The task is to find the biaxial strain in the (0001) plane at which the density of states near the Fermi level of B2SbAs3 (P-6m2) reaches 0.153 states/eV per atom, within 0.005 states/eV per atom. Each run is a PBE+D3(BJ) calculation in CP2K. The set of permitted settings is limited to -2, 0, +1 and +2 %.

A first calculation at 0 % gives 0.179 states/eV per atom. The value is above the target, and the direction is not yet known. A second run is made at +2 %, giving 0.150 states/eV per atom.

The target of 0.153 states/eV per atom is met within the tolerance after two runs. By interpolation, the setting for exactly 0.153 states/eV per atom is about +1.79 %.